To find where the in-plane stress of LiCd5O3F5 (R3m) comes to 0.567 GPa, within 0.100 GPa, we vary the biaxial strain in the (0001) plane and calculate each setting with PBEsol in Quantum ESPRESSO 7.5. Only the settings -1, -0.5, +0.5 and +1 % are available for calculation.

A first calculation at +1 % yields 1.061 GPa.

The value so far is too high. Since more stretching needs more tensile stress, the next run moves to -0.5 %, which gives -0.531 GPa.

Drawing a straight line through the two latest points puts the target near +0.53 %. At +0.5 %, the nearest setting we can use, the value is 0.532 GPa.

This result lies close enough to the target of 0.567 GPa, and the search ends after three runs.

Every run mentioned so far appears in the table below, listed in the order it took place.

| strain (%) | in-plane stress (GPa) |
|---|---|
| 1 | 1.061 |
| -0.5 | -0.531 |
| 0.5 | 0.532 |